## Screening crystals of space group I-42m by formation energy

Using PBEsol in VASP, we work through 10 crystals of space group I-42m, one at a time, in search of a formation energy of -2.690 eV/atom within 0.100 eV/atom.

For each candidate, the mean nearest-neighbour distance is already known from earlier calculations:

| candidate | mean nearest-neighbour distance (Å) |
|---|---|
| SrCaPb2Se6 | 2.7532 |
| Mg3BeO4 | 1.7984 |
| LiHf2BiO6 | 2.1387 |
| In4GeSb2Te | 2.7067 |
| Zn2SeS | 2.3559 |
| ZnCu2GeS4 | 2.2680 |
| MnTl2GeTe4 | 2.8312 |
| Al4AsP3 | 2.3796 |
| In3SbS4 | 2.6257 |
| ZnCu2SiSe4 | 2.3512 |

Earlier results for crystals of space group I-42m show that those with a larger mean nearest-neighbour distance mostly have a higher formation energy. This guides the choice of candidates.

Our first calculation, for SrCaPb2Se6, gives a formation energy of -0.770 eV/atom. We continue with ZnCu2GeS4, whose mean nearest-neighbour distance is smaller at 2.2680 Å, because the last result is too high. This yields -0.486 eV/atom. The result for ZnCu2GeS4 goes against the rule of thumb and away from the target, showing that the mean nearest-neighbour distance does not settle the question alone. Since the result is too high, the next candidate has a smaller mean nearest-neighbour distance. We choose Mg3BeO4 (1.7984 Å) and obtain -2.654 eV/atom. The value lies within the tolerance, so this is the crystal in question and no further candidates need checking.